Searching crystals of four elements for a wanted maximum zone-centre phonon frequency without LO shift

We have 10 crystals of four elements. We want one with a maximum zone-centre phonon frequency without LO shift of 271.69 cm⁻¹, give or take 20.00 cm⁻¹. Each candidate is calculated in turn with MACE-MPA-0 in MACE. For each candidate, earlier calculations provide the volume per atom. These values are collected below.

| candidate | volume per atom (Å³) |
|---|---|
| KYSn2O6 (Fm-3m) | 13.5 |
| Pd3Ru3Si2Ge (P-6) | 14.2 |
| TiNbAlO6 (P4_2nm) | 10.7 |
| TiTaCo9Mo (P4mm) | 11.9 |
| TaNb2VC2 (Cm) | 13.3 |
| Mg2ZnCdSe4 (I-42m) | 27.0 |
| HfSi2GeSe8 (P3m1) | 52.0 |
| Al4InBN6 (Cm) | 10.6 |
| Ba2AlOsO6 (Fm-3m) | 12.8 |
| Ba3HfTi2O9 (Cmm2) | 13.9 |

Earlier results on crystals of four elements help here. Where the volume per atom is larger, the maximum zone-centre phonon frequency without LO shift is mostly lower. The next candidate is chosen on this basis. Starting with Pd3Ru3Si2Ge, we obtain 356.43 cm⁻¹. Above the target, so we move to a larger volume per atom. Mg2ZnCdSe4 (27.0 Å³) yields 260.62 cm⁻¹. That crystal meets the target of 271.69 cm⁻¹. The search ends after two runs.